# Screening crystals of space group Cm for a target formation energy

We sought, among 12 crystals of space group Cm, a crystal with a formation energy of -0.238 eV/atom to within 0.010 eV/atom. Candidates were calculated one after another with PET-OMAD-S using UPET 0.3.1.

For each candidate, the volume per atom is already available from earlier calculations and is given in the table below.

| candidate | volume per atom (Å³) |
|---|---|
| ZnCd3Hg4Te8 | 33.6 |
| Al3Ga2Sb2As3 | 25.2 |
| Mg2ZnCdSeS3 | 23.0 |
| In3Ag3TeSe5 | 22.4 |
| AlIn2SbAs2 | 28.2 |
| AlB2SbN2 | 14.7 |
| Al3Sb2P | 25.8 |
| Al4GaSb4As | 27.7 |
| ZnHgS2 | 22.1 |
| ZnCdHgSe3 | 26.2 |
| Ti3TaAl8 | 15.6 |
| In3SbAs2 | 30.3 |

Earlier results for crystals of space group Cm show that those with a larger volume per atom mostly have a higher formation energy. This trend was used to guide the choice among the candidates.

1. The search started with Al4GaSb4As, whose formation energy comes out as -0.156 eV/atom.
2. With the value above the target, the search moved to Al3Sb2P, a crystal with a smaller volume per atom (25.8 Å³), which gives -0.229 eV/atom.

With the tolerance met, this crystal is identified as the one sought.